## A screen of crystals that contain palladium by longitudinal speed of sound

The target is a longitudinal speed of sound of 4.0 km/s, within 0.1 km/s. There are 12 crystals that contain palladium to choose from. Candidates are calculated one by one, using MACE-MPA-0 in MACE. The mean nearest-neighbour distance of every candidate is known from earlier calculations. Here they are.

<table>
<tr><th>candidate</th><th>structure</th><th>mean nearest-neighbour distance (Å)</th></tr>
<tr><td>NiCu4PdSn2</td><td>Pmm2</td><td>2.647</td></tr>
<tr><td>Ni3PdSi4</td><td>Pm</td><td>2.317</td></tr>
<tr><td>Pd3PtSi4</td><td>Pm</td><td>2.449</td></tr>
<tr><td>MnFePdPt</td><td>Pmmm</td><td>2.685</td></tr>
<tr><td>Pd4SiGe3</td><td>I4mm</td><td>2.539</td></tr>
<tr><td>Co3Pd3Si2Ge</td><td>Pm</td><td>2.327</td></tr>
<tr><td>AgPd</td><td>P4/mmm</td><td>2.861</td></tr>
<tr><td>PdPt3</td><td>R-3m</td><td>2.799</td></tr>
<tr><td>Ni2PdPtSi2Ge2</td><td>Pm</td><td>2.371</td></tr>
<tr><td>Ni3Pd</td><td>R-3m</td><td>2.505</td></tr>
<tr><td>NiPd5Si3</td><td>Amm2</td><td>2.436</td></tr>
<tr><td>K2PdF4</td><td>I4/mmm</td><td>2.294</td></tr>
</table>

For crystals that contain palladium, earlier results link two properties. When the mean nearest-neighbour distance is larger, the longitudinal speed of sound is mostly lower. The search follows this trend.

NiCu4PdSn2 is calculated first. The result is 4.3 km/s. That is too high. So the next crystal should have a larger mean nearest-neighbour distance. The choice is MnFePdPt, with a mean nearest-neighbour distance of 2.685 Å. It gives 4.8 km/s. This step went the wrong way. MnFePdPt was chosen for its mean nearest-neighbour distance, but the result moved away. The mean nearest-neighbour distance alone does not decide. The search continues. Since we are above the target, the next candidate should have a larger mean nearest-neighbour distance. We choose AgPd, whose mean nearest-neighbour distance is 2.861 Å, and get 3.8 km/s. A straight line through the last two results puts the target at a mean nearest-neighbour distance of about 2.826 Å. Among the crystals left, PdPt3 comes nearest, at 2.799 Å. It gives 4.0 km/s. The value lies within the tolerance. The crystal we wanted has been found.